## Searching among crystals that contain aluminium for a wanted minimum optical phonon frequency

The task is to find, among 12 crystals that contain aluminium, one whose minimum optical phonon frequency is 45 cm⁻¹, within 3 cm⁻¹. Candidates are calculated one after another with EAM in LAMMPS 22 Jul 2025. Earlier calculations give the following values of bulk modulus for the candidates:

```
candidate     structure  bulk modulus (GPa)
Al7Ni              Cmmm                  88
Al2Ni3Pt3          Pmmm                 170
TaAl10Cu            R-3                  83
AlCu2Pt           I-4m2                 128
Al7Ag             Fm-3m                  88
Al5Cu              Pmmn                 120
Ti2Al2Cu            R3m                  84
Al3CoNi             R3m                 124
AlMo2          fluorite                 149
Al6Co              C2/m                  84
Al7Co2Ni2Cu4       P3m1                 100
AlCuAg             P3m1                 120
```

Earlier results for crystals that contain aluminium show that those with a higher bulk modulus mostly have a higher minimum optical phonon frequency. We use this to guide the choice.

For Al7Ag, the first crystal calculated, the minimum optical phonon frequency is 86 cm⁻¹. The value is above the target. A lower bulk modulus is therefore sought, and TaAl10Cu (83 GPa) is calculated next, giving 46 cm⁻¹. This crystal meets the target, and the search ends after two runs.